Using HSEsol in VASP, I calculate the electron affinity of 8 films with (0001) faces that contain oxygen one by one until one comes to 1.42 eV, within 0.10 eV. I took crystal structures that had already been relaxed with PBEsol.

From earlier calculations I already know the band gap of every candidate:

```
candidate,crystal structure,film,band gap (eV)
MgGeO3(0001),R-3,13.8 Å,5.52
Mg2Pt3O8(0001),R-3m,14.5 Å,2.99
SiO2(0001),P3_221,9.1 Å,5.31
Al2O3(0001),R-3c,10.8 Å,6.46
Lu2O3(0001),P-3m1,11.4 Å,5.28
Gd2O3(0001),–,"12 Å, O at the surface",5.17
SnO2(0001),P3_221,10.4 Å,3.32
Gd2SeO2(0001),–,"12 Å, Se at the surface",1.70
```

I choose the candidates using a trend from earlier results: among films with (0001) faces that contain oxygen, the electron affinity is mostly smaller where the band gap is larger. For SiO2(0001), the first candidate, I get an electron affinity of 4.35 eV. I need a lower value, so I go to a crystal with a larger band gap. For Al2O3(0001), with 6.46 eV, I get 1.46 eV. This is the crystal I was looking for, so the search ends after two runs.